**Searching among crystals of space group Cm for a given formation energy**

Among 12 crystals of space group Cm, we look for one with a formation energy of −1.5127 eV/atom, within 0.0700 eV/atom. The formation energy is calculated with MACE-MPA-0 in MACE for one candidate after another.

Below is the volume per atom of each candidate, taken from earlier calculations.

| candidate | volume per atom (Å³) |
|---|---|
| Al4GaInN6 | 11.62 |
| V4GeSn3 | 19.46 |
| In3SbAsP | 30.39 |
| Zr2Hf4CN5 | 11.93 |
| Al2BSb2As | 23.47 |
| K2Na3Ag3Se4 | 29.14 |
| TiCrCN | 8.75 |
| CdCuSeSO8 | 13.48 |
| Ga2In6SbAsP6 | 26.57 |
| Zn4CdO5 | 13.20 |
| Ag10P2S8I3Cl | 24.74 |
| Sc2SiGeO7 | 12.35 |

A useful guide comes from earlier results for crystals of space group Cm. Those with a larger volume per atom mostly have a higher formation energy, so we pick candidates with this in mind.

The first candidate is Sc2SiGeO7, and its formation energy comes out as −3.0172 eV/atom.

This is too low, so we turn to a crystal with a larger volume per atom: Ag10P2S8I3Cl, whose volume per atom is 24.74 Å³. It gives −0.2367 eV/atom.

The last two results, joined by a straight line, reach the target at a volume per atom of roughly 19.05 Å³. V4GeSn3, with 19.46 Å³, is the nearest candidate left, and its result is 0.2313 eV/atom.

The value for V4GeSn3 lies further from the target, which the rule of thumb did not predict. So the volume per atom is not all that matters, and we go on. Since we are above the target, we choose a crystal with a smaller volume per atom. Zn4CdO5, at 13.20 Å³, gives −1.4706 eV/atom.

This is the crystal we were looking for, and the search ends here after four runs.